### Worked example: searching crystals of space group Cmm2 for a target minimum direct gap

Our goal is a crystal with a minimum direct gap of 1.18 eV, allowing 0.08 eV either way. There are 12 crystals of space group Cmm2 to choose from, and each calculation, done with PBE in GPAW, covers one of them. Before these calculations, the crystal structures had been relaxed with PBEsol. We already know the mean atomic mass of every candidate, as listed below.

```
candidate     mean atomic mass (u)
WMoO6                        46.97
MgCd3Se2S2                   72.95
BeCd3Se2S2                   71.04
Hf2SiGeO8                    48.81
Mg5Cd3S8                     44.70
SiGe2SnO8                    35.00
ZnCd3Se2S2                   78.08
Ga2AsP                       61.34
Ba3HfTi2O9                   55.35
Al3GaSb2As2                  68.00
Zn2Cd3Hg3Se8                106.35
Zr2SiGeO8                    34.26
```

Earlier results for crystals of space group Cmm2 show that those with a higher mean atomic mass mostly have a smaller minimum direct gap. We use this to guide the choice.

The first candidate is Al3GaSb2As2. Its minimum direct gap comes out as 0.53 eV.

Since the result is too low, Hf2SiGeO8 comes next. Its mean atomic mass of 48.81 u is lower. The calculation gives 2.66 eV.

Drawing a straight line through the last two points, we expect the target near a mean atomic mass of 62.14 u. The closest candidate left is Ga2AsP, at 61.34 u. Its result is 1.20 eV.

The result is close enough, so the search can stop here with this crystal.